## A search through crystals of space group P-6m2 for a given elastic constant C12

The task is to find a crystal among 14 crystals of space group P-6m2 whose elastic constant C12 is 74.08 GPa. A deviation of 3.00 GPa is allowed. We calculate one candidate after another with r2SCAN in VASP.

We start from known values. The table shows the volume per atom of each candidate, taken from earlier calculations.

| candidate | volume per atom (Å³) |
|---|---|
| SiC | 10.9 |
| Y2CuAgO4 | 15.9 |
| KSnPBr2 | 32.0 |
| BaAlGa | 30.0 |
| InAg3 | 18.8 |
| KHfPBr2 | 30.9 |
| BaAlPb | 33.8 |
| Sc2CuAgO4 | 13.3 |
| Y4As2S3 | 25.6 |
| CsSn2AsBr2 | 33.8 |
| Sn2SbCl | 30.6 |
| NbMoN2 | 10.5 |
| SiSn | 27.1 |
| KPb2PCl2 | 29.0 |

Earlier data on crystals of space group P-6m2 help here. In these, the elastic constant C12 is mostly lower where the volume per atom is larger. This tells us which candidate to try.

1. We start with BaAlGa. The result is 28.31 GPa.
2. We are below the target. Next is InAg3, with a smaller volume per atom of 18.8 Å³. Its result is 73.34 GPa.

The tolerance is met. We have found the crystal we were looking for.